The aim is to find a crystal among 16 crystals of three elements whose minimum direct gap is 6.1 eV, accurate to 0.2 eV. Candidates are run one at a time with GLLB-SC in GPAW. For the structures, we used geometries relaxed with PBEsol. The following table lists the candidates together with their mean atomic mass, known beforehand.

<table>
<tr><th>candidate</th><th>structure</th><th>mean atomic mass (u)</th></tr>
<tr><td>Al2InN3</td><td>Cmc2_1</td><td>35.13</td></tr>
<tr><td>Ge2TeSe</td><td>R-3m</td><td>87.96</td></tr>
<tr><td>NaSrAs</td><td>P-62m</td><td>61.84</td></tr>
<tr><td>HfTiO4</td><td>I4_1md</td><td>48.39</td></tr>
<tr><td>AlGa2Sb3</td><td>Imm2</td><td>88.62</td></tr>
<tr><td>Ca2AsCl</td><td>P3m1</td><td>47.63</td></tr>
<tr><td>GaIn2P3</td><td>P3m1</td><td>65.38</td></tr>
<tr><td>Sr2ZnN2</td><td>I4/mmm</td><td>53.73</td></tr>
<tr><td>LiZnSb</td><td>half-Heusler</td><td>64.69</td></tr>
<tr><td>Pb3SeS2</td><td>I4/mmm</td><td>127.45</td></tr>
<tr><td>LiNbO3</td><td>R3c</td><td>29.57</td></tr>
<tr><td>Cd7HgSe8</td><td>Cm</td><td>101.20</td></tr>
<tr><td>AlNO4</td><td>P2_1</td><td>17.50</td></tr>
<tr><td>Hf2SiN4</td><td>Cc</td><td>63.01</td></tr>
<tr><td>Mg2ZnO3</td><td>I4/mmm</td><td>27.00</td></tr>
<tr><td>Zn3CdF8</td><td>C2/m</td><td>38.38</td></tr>
</table>

Previous results for crystals of three elements point to a trend: a higher mean atomic mass mostly comes with a smaller minimum direct gap. The search follows this trend. Starting with HfTiO4, the result is 4.7 eV. Too low, then, so we look for a lower mean atomic mass and pick LiNbO3 (29.57 u). The result is 6.0 eV. That makes this the crystal we were after, and the search is complete.